At which biaxial strain in the (001) plane does the mean nearest-neighbour distance of ZrNbCrN3 (Imm2) come to 2.1120 Å, within 0.0010 Å? Calculations with PBEsol in VASP 6.6.1 are used to answer this. Results can be obtained for -2.25, -1.5, -0.75 and 0 %, and for no setting in between or beyond.

At 0 %, the first calculation gives 2.1187 Å.
The value so far is too high. Since stretching a crystal usually moves its atoms apart, the next setting is -0.75 %, which gives 2.1146 Å.
A linear estimate based on the last two runs gives roughly -1.23 %. The next run uses -1.5 %, nearest to that, and yields 2.1097 Å.
The target of 2.1120 Å lies between the results for the neighbouring settings -1.5 % and -0.75 %. Neither result is within the tolerance, so the search ends without a match. The closest is -1.5 % at 2.1097 Å, and linear interpolation places the target near -1.15 %.